There are 9 crystals that contain hafnium to choose from. We want one whose formation energy is -1.02 eV/atom, within 0.10 eV/atom, and we calculate one candidate at a time with PBE in VASP.

Before we begin, it helps to see what is known. Earlier calculations give the following volumes per atom for the candidates.

```
candidate	structure	volume per atom (Å³)
HfCr6Ga6	Immm	14.30
Sc2HfSiO7	Cm	13.36
Sr3HfMn2O9	P4/mmm	12.40
ZrHf3Se8	P-4m2	23.98
ZrHf2O6	P-3m1	10.97
ZrHfNb2N4	Pmmm	11.34
HfCdSbN	P3m1	25.16
Hf2TiNbO8	C2/m	12.10
MgHfZn4	Pmma	16.58
```

Earlier results for crystals that contain hafnium show that those with a larger volume per atom mostly have a higher formation energy. We use this to guide the choice.

Our first calculation is for Sc2HfSiO7. The formation energy is -3.30 eV/atom. The value is below the target. We therefore choose ZrHf3Se8, which has a larger volume per atom of 23.98 Å³, and obtain -1.03 eV/atom. That is close enough to -1.02 eV/atom, and the search ends with this crystal.